Searching crystals of space group C2/m for a target volume per atom

The task is to find which of 13 crystals of space group C2/m has a volume per atom of 11.3 Å³, within 0.5 Å³. The volume per atom is computed with PBEsol in the unnamed code, one candidate at a time.

Each candidate's mean atomic mass is known beforehand and appears in the table below.

| candidate | mean atomic mass (u) |
|---|---|
| Al4Co3 | 40.7 |
| FeCo3Si2 | 48.1 |
| SnPb3 | 185.1 |
| AlGa2Ag3O6 | 48.8 |
| Zr2Cu | 82.0 |
| Cr2NiS4 | 41.6 |
| NbRu4Mo | 98.9 |
| KTlO | 86.5 |
| ZrHfO4 | 55.6 |
| Mg6TeSe5 | 55.7 |
| TiAl4Mo | 42.0 |
| LaCS | 61.0 |
| Ca2TiMn2O8 | 28.1 |

Earlier results for crystals of space group C2/m show that those with a higher mean atomic mass mostly have a larger volume per atom. We use this to guide the choice of the next candidate.

1. The first candidate is ZrHfO4, and its volume per atom comes out at 14.1 Å³.
2. Since the value is too high, the next choice is Al4Co3, whose mean atomic mass of 40.7 u is lower. It yields 12.4 Å³.
3. According to a straight line through the two most recent results, the target corresponds to a mean atomic mass of about 31.1 u. The candidate closest to this value is Ca2TiMn2O8, with 28.1 u, and it produces 11.6 Å³.

This crystal falls within the tolerance of the target, so the search ends with it.